The question is which of 13 crystals of space group R3 has a formation energy of -0.4800 eV/atom, within 0.1000 eV/atom. The formation energy is calculated with r2SCAN in VASP, for one candidate at a time.

The table below lists the mean nearest-neighbour distance of each candidate. These values come from earlier calculations.

| candidate | mean nearest-neighbour distance (Å) |
|---|---|
| Ge7Te6Se | 2.742 |
| LaLuScAlO6 | 2.030 |
| RuMo3Ge4 | 2.478 |
| LuAlGa2Se6 | 2.524 |
| Pd4Sb4TeSe3 | 2.663 |
| AlGa3Se6 | 2.526 |
| Ru4SiGe3 | 2.425 |
| Li2ZrWO6 | 1.950 |
| Co3PtSi4 | 2.340 |
| Ga3AsN2 | 2.049 |
| CsCdAs3O6 | 1.899 |
| Co4Se7S | 2.365 |
| AlIn3O6 | 1.994 |

The choice is guided by earlier results. For crystals of space group R3, those with a larger mean nearest-neighbour distance mostly show a higher formation energy. RuMo3Ge4 is the first candidate. Its formation energy is -0.1023 eV/atom. The value is too high. So the search moves to a smaller mean nearest-neighbour distance. The next candidate is Co4Se7S (2.365 Å), which gives -0.2698 eV/atom. This is too high. So the next candidate should have a smaller mean nearest-neighbour distance. It is Co3PtSi4, with a mean nearest-neighbour distance of 2.340 Å. It gives -0.4130 eV/atom. So this crystal meets the target of -0.4800 eV/atom. The search stops.